The task is to find the biaxial strain in the (001) plane at which TiSnPb2O6 (Amm2) has a strain normal to the plane of -0.88 %, within 0.20 %, using PBEsol in VASP 6.6.1. Calculations are available only at the following settings: -1, -0.5, +0.5 and +1 %.

The run at -1 % comes first and gives 1.88 %.

It is known that a crystal that is stretched in a plane usually gets thinner across it. As the value is too high, the search moves to +0.5 % and obtains -0.74 %. With this value inside the tolerance, the search is complete after two runs.